Which share of C replaced by N gives HfC (rock salt) a Young's modulus of 255.74 GPa, within 6.00 GPa? Runs with SevenNet-0 in SevenNet are carried out until this is settled. Only the settings 0, 25, 50, 75 and 100 % can be used in the calculations.

We begin at 0 % and obtain 380.64 GPa. An initial value above the target, obtained at the limit of the range, left settings on only one side to try. Next was 25 %: 363.21 GPa. The last step went in the right direction but not far enough, so the next run is made further on, at 50 %. It gives 333.00 GPa. The result approached the target but did not reach it. The next run, at 75 %, gives 291.39 GPa. From the last two runs, a linear estimate gives about 96 %. The next run is made at 100 %, the setting closest to it, with the result 251.76 GPa. The target of 255.74 GPa is reached at 100 %, with 251.76 GPa, after five runs in total.